This section determines the share of Ga replaced by Mg that gives AlGaPN (R3m) a lattice parameter a of 3.40 Å, within 0.01 Å, from MACE-MPA-0 calculations in MACE. The available settings are limited to 0, 7.69, 14.29 and 25 %.

A first run at 25 % gives a value of 3.36 Å.

Since the first run starts from the edge of the range and gives too low a value, the search can only move one way. The run with 14.29 % follows and gives 3.40 Å. At 14.29 %, the value of 3.40 Å lies within the tolerance, so the search stops here after two runs.